### Picking one of the crystals that contain potassium by its effective electron mass

The task is to find, among 11 crystals that contain potassium, a crystal whose effective electron mass is 0.67 mₑ to within 0.03 mₑ. Each candidate is calculated in turn with PBEsol, using VASP. From earlier calculations we know the minimum direct gap of each candidate, and these values are collected in the table that follows.

| candidate | structure | minimum direct gap (eV) |
|---|---|---|
| KCaF3 | cubic perovskite | 6.37 |
| KBaNbPbO6 | F-43m | 1.46 |
| K2AgI3 | P-3m1 | 2.42 |
| K2SnBr6 | Fm-3m | 1.04 |
| KScTi2O6 | Amm2 | 2.99 |
| K3ZnH5 | I4/mcm | 3.56 |
| KYZr2O6 | Amm2 | 4.06 |
| K2CaSiO4 | I-42m | 3.82 |
| KLi2InF6 | Fm-3m | 4.64 |
| CsKPb2I6 | P4/mmm | 1.20 |
| K2PtBr6 | Fm-3m | 1.00 |

Earlier results for crystals that contain potassium show that those with a larger minimum direct gap mostly have a larger effective electron mass, and we use this to guide the choice of candidates.

Our first choice is K3ZnH5. Its effective electron mass is 0.62 mₑ. That falls short of the target, so we move to K2CaSiO4, which has a larger minimum direct gap of 3.82 eV. The calculation gives 0.49 mₑ. The result for K2CaSiO4 moved away from the target, against the rule of thumb, so the minimum direct gap is not all that counts. We continue the search. Because the value is below the target, we look for a larger minimum direct gap and take KLi2InF6 (4.64 eV). Its result is 0.65 mₑ. With this result the search is over, because this crystal is the one being sought.